### A search among crystals that contain gallium for a given effective hole mass

An effective hole mass of 0.391 mₑ, within 0.008 mₑ, is to be found among 9 crystals that contain gallium. Calculations with optB88-vdW in VASP are carried out for one candidate at a time. Prior to these calculations, the structures had been relaxed with PBE+D3(BJ).

The band gap of each candidate is known from earlier calculations and is listed in the table below.

```json
[
  {"candidate": "Ga2TeSe", "structure": "P6_3mc", "band gap (eV)": 0.3},
  {"candidate": "GaInS2", "structure": "P6_3mc", "band gap (eV)": 0.9},
  {"candidate": "GaInSe2", "structure": "P6_3mc", "band gap (eV)": 0.3},
  {"candidate": "GaInSeS", "structure": "P-6m2", "band gap (eV)": 0.5},
  {"candidate": "Ga8TeSe7", "structure": "P3m1", "band gap (eV)": 0.4},
  {"candidate": "Ga2SeS", "structure": "P3m1", "band gap (eV)": 1.0},
  {"candidate": "Ga7InSe8", "structure": "P3m1", "band gap (eV)": 0.5},
  {"candidate": "Ga3InSe2S2", "structure": "P3m1", "band gap (eV)": 0.8},
  {"candidate": "GaS", "structure": "P6_3mc", "band gap (eV)": 1.6}
]
```

The selection makes use of the observation, from earlier results for crystals that contain gallium, that a larger band gap is mostly accompanied by a larger effective hole mass.

1. For the first candidate, Ga2SeS, the calculation gives 0.285 mₑ.
2. The value is too low. The next candidate is therefore GaS, whose band gap is larger, at 1.6 eV, and for which 0.388 mₑ is obtained.

This crystal is therefore the one that was sought, and the search ends.